Which of 10 crystals that contain gallium has a Debye temperature of 634 K, within 20 K? I calculate the Debye temperature with PBEsol in VASP 6.6.1, one candidate at a time.

The following table lists the volume per atom for every candidate, as known from earlier calculations.

| candidate | structure | volume per atom (Å³) |
|---|---|---|
| GaIn2Sb3 | I-4m2 | 32.6 |
| Al2Ga3InN6 | P31m | 11.6 |
| AlGa4As2P3 | R3m | 21.2 |
| Al2GaIn2Sb5 | R3m | 31.3 |
| Mg2AlGa3O8 | R-3m | 10.2 |
| AlGa2Sb2As | Imm2 | 26.7 |
| GaBAsN | Cm | 12.5 |
| GaP | rock salt | 16.5 |
| AlGa2InAsP3 | Pm | 22.1 |
| Ga4InAs5 | I-4m2 | 23.7 |

I choose the next candidate using a trend from earlier results: in crystals that contain gallium, a larger volume per atom mostly comes with a lower Debye temperature.

I start with AlGa4As2P3, whose Debye temperature comes out as 397 K. The result lies below the target. Next I take Mg2AlGa3O8, with a smaller volume per atom of 10.2 Å³, and obtain 636 K. That matches the target of 634 K, and I stop after two runs.